### Setting the mean nearest-neighbour distance of V2WMoS8 (P-6m2) through the choice of strain along [1-100] under uniaxial stress

Using the unnamed code with PBE+D3(BJ), we change the strain along [1-100] under uniaxial stress for V2WMoS8 (P-6m2) until its mean nearest-neighbour distance lies within 0.0008 Å of 2.3559 Å. Runs can be done only at -2, -1, 0, +1 and +2 %.

The run at 0 % comes first and returns 2.3714 Å. The value so far is too high. Since stretching a crystal usually moves its atoms apart, the next setting is -1 %, which gives 2.3634 Å.

From a straight line through the last two points, the target lies at about -1.9 %. At -2 %, the nearest available setting, the run gives 2.3556 Å. The result is close enough to 2.3559 Å, and the search ends here.